The target is a density of 8.1 g/cm³ for HgTe (zinc blende), with a tolerance of 0.1 g/cm³. Runs with PET-MAD-S 1.6 in UPET are made at different values of the pressure until it is met. No settings other than 0, 2, 4 and 8 GPa can be run.

The initial run is made at 0 GPa and gives 7.7 g/cm³. So far the value is too low. The relevant fact is that pressure raises the density. Accordingly, 4 GPa is tried next. Its result is 8.3 g/cm³. Drawing a straight line through the two latest points places the target near 2.7 GPa. The run is made at 2 GPa, the nearest available setting, and gives 8.0 g/cm³. This meets the target of 8.1 g/cm³ within the tolerance. Three runs were needed in total.